**Which biaxial strain in the (10-10) plane gives Al2CuAg (P-6m2) the wanted mean nearest-neighbour distance**

This entry searches for the biaxial strain in the (10-10) plane at which Al2CuAg (P-6m2) has a mean nearest-neighbour distance of 2.6195 Å, within 0.0010 Å. All runs use PBEsol in the unnamed plane-wave code. Runs are available only at 0, +1, +2 and +3 %.

At 0 %, the first run gives 2.6097 Å. The value is too low, and stretching a crystal usually moves its atoms apart. So +2 % comes next. It gives 2.6287 Å. The last two runs, joined by a straight line, point to about +1.0 %. The closest available setting is +1 %, which gives 2.6194 Å. That is close enough to 2.6195 Å. Search done after three runs.